Here we have 13 crystals with the Heusler structure. We want one whose elastic constant C11 is 271.27 GPa, give or take 7.00 GPa. The runs use PET-OMat-S in UPET 0.3.1, one candidate at a time. The table shows the volume per atom for each candidate. These values come from earlier calculations.

```
candidate  volume per atom (Å³)
Ni2CuSb                    13.4
TiMnCo2                    12.5
NbCo2Pt                    13.7
Ti2NbPt                    16.1
Li2AlAg                    15.4
Mn2CrSn                    14.0
LiAl2Ir                    13.7
Ni2CuW                     12.3
AgAuPd2                    16.6
Ac2ZnHg                    31.7
CuAgPt2                    15.3
TiAl2Pt                    15.2
CuAgAu2                    16.5
```

Earlier results hold a useful hint for crystals with the Heusler structure. Those with a larger volume per atom tend to have a lower elastic constant C11. So the volume per atom guides the search.

The first candidate is Ac2ZnHg. Its elastic constant C11 comes out as 51.47 GPa. This is too low. So we pick a crystal with a smaller volume per atom: Ti2NbPt, with 16.1 Å³. It gives 273.17 GPa. It is within the tolerance, so the search ends with this crystal.